The task: find, among 10 crystals that contain silicon, one with a minimum direct gap of 5.20 eV, to within 0.20 eV. Each candidate is calculated separately with r2SCAN in VASP.

Earlier calculations give the volume per atom of each candidate:

```
candidate,volume per atom (Å³)
MgZn2CdSi2O8 (C2),11.99
Si3CO8 (Fmm2),15.40
HfSiO4 (P321),20.00
MgZnSi2As4 (I-4),22.44
Cu2HgSiTe3S (Cm),25.70
HfSi2GeO8 (P3m1),20.69
Si6SnC7 (R3m),11.10
Ca2SiO4 (I4/mmm),10.63
TiSiO4 (P-6m2),20.49
Al2Si2O7 (Fd-3m),8.25
```

We use a trend from earlier results. In crystals that contain silicon, the minimum direct gap is mostly smaller when the volume per atom is larger. First candidate: MgZn2CdSi2O8. Result: 3.28 eV. Too low. We move to a smaller volume per atom and pick Al2Si2O7, whose volume per atom is 8.25 Å³. This gives 5.16 eV. So this is the crystal we were looking for.